Target: a band gap of 0.701 eV for B2SbAs (P-4m2), within 0.005 eV. The setting varied is pressure, and each run uses PBEsol in VASP. The available settings are limited to 0, 4, 8 and 12 GPa.

The first run, at 8 GPa, gives 0.668 eV. The value is too low. With only one run the direction is unknown, so a second run follows at 12 GPa, giving 0.636 eV. Drawing a straight line through the last two results gives about 3.9 GPa, so the next run is at 4 GPa, the nearest setting. It gives 0.700 eV. This is within the tolerance, so the search ends.